Among 11 crystals that contain indium, the task is to find a crystal whose band gap is 2.2 eV to within 0.1 eV. The band gap is calculated with AM05, in VASP, candidate by candidate. The geometries used were relaxed with r2SCAN in advance. Known values of mean atomic mass for all candidates are as follows.

| candidate | mean atomic mass (u) |
|---|---|
| AlInO3 (R-3c) | 37.96 |
| HfInN2 (P4/nmm) | 80.33 |
| La2In8Co (P4/mmm) | 114.12 |
| GaInAsP (Pmc2_1) | 72.61 |
| In3AsP2 (P-4m2) | 80.22 |
| In3Ni2 (P-3m1) | 92.37 |
| Al2In2AsP3 (Cm) | 56.43 |
| ZnAlInO4 (Imma) | 38.74 |
| GaInCu2O4 (C2/m) | 46.95 |
| Ba3In2Se3O3 (Imm2) | 84.23 |
| Al5GaIn2As8 (Imm2) | 64.60 |

Earlier results for crystals that contain indium show that those with a higher mean atomic mass mostly have a smaller band gap, which guides the choice.

The first candidate is In3Ni2, with a band gap of 0.0 eV. Too low, so the search moves to a lower mean atomic mass and takes AlInO3, with 37.96 u. The result is 2.2 eV. Close enough to 2.2 eV, so this crystal is the one looked for.